Here the task is to pick, out of 12 crystals that contain phosphorus, one whose minimum optical phonon frequency is 189.42 cm⁻¹, within 6.00 cm⁻¹. Each candidate is run separately with PBEsol in VASP.

Based on earlier calculations, the candidates have the following bulk modulus:

```
candidate,structure,bulk modulus (GPa)
Ga2CuPS2,I-4m2,86.1
AlIn4As2P3,R3m,65.0
GaIn3Sb2P2,R3m,54.8
RuP4,P2_1/c,164.7
TiCoP,half-Heusler,201.1
RbTiPBr2,P-6m2,39.9
Al2In3As3P2,R3m,66.2
In6AsP5,Cm,66.3
AlGa3P3N,R3m,100.0
AlGaIn4P6,P3m1,71.3
AlInP2,R3m,75.9
Sr2PI,R-3m,31.7
```

Earlier results for crystals that contain phosphorus show that those with a higher bulk modulus mostly have a higher minimum optical phonon frequency, which helps guide the choice.

Starting with Al2In3As3P2, the result is 35.96 cm⁻¹. Too low. Moving to a higher bulk modulus, the next candidate is RuP4 at 164.7 GPa, giving 186.41 cm⁻¹. This crystal matches 189.42 cm⁻¹ within tolerance, which ends the search.